The Young's modulus of crystals of two elements and the search for a target value

Search over 15 crystals of two elements for a Young's modulus of 133.26 GPa within 20.00 GPa. Method: PET-MAD-S 1.6 in UPET, one candidate per run.

Known mean nearest-neighbour distances of the candidates, from earlier calculations:

```
candidate	mean nearest-neighbour distance (Å)
V4Au5 (I4/mmm)	2.64
Cs2S (P6_3/mmc)	3.54
MoSi2 (I4/mmm)	2.57
TiC (zinc blende)	2.04
CaBi3 (Cu3Au type)	3.51
V4C3 (Cmmm)	2.01
TiAl (P4/mmm)	2.81
CsBr (rock salt)	3.66
HgTe (rock salt)	3.05
GaSb (Immm)	2.84
Hf3Ru2 (P6_3/m)	2.62
GaP (wurtzite)	2.36
SiO2 (P4_2/mnm)	1.76
ZnO (rock salt)	2.13
WC (wurtzite)	1.98
```

Earlier results for crystals of two elements show that those with a larger mean nearest-neighbour distance mostly have a lower Young's modulus. This guides the choice.

1. The first run, for ZnO, gives 198.56 GPa.
2. Too high, hence GaP, with mean nearest-neighbour distance 2.36 Å, which is larger. It gives 124.89 GPa.

This is the crystal sought. The search took two runs.